# Tuning the formation energy of GeO2 (P3_221) by share of Ge replaced by Ti

The task is to determine the share of Ge replaced by Ti that brings the formation energy of GeO2 (P3_221) to -3.0809 eV/atom, allowing a deviation of 0.0700 eV/atom. Each run is a PBE calculation in VASP 6.6.1. Consider only 0, 33.3, 66.7 and 100 %, since runs at any other setting are not possible here.

At 33.3 %, the calculation yields -2.0918 eV/atom. The value is above the target, and a single point gives no direction. We therefore try 0 %, which gives -1.6149 eV/atom.

We reverse direction and calculate at 66.7 %, obtaining -2.5625 eV/atom. The value moved toward the target but did not reach it, so we continue to 100 %. The result is -3.0345 eV/atom. The tolerance is satisfied, and the search is complete.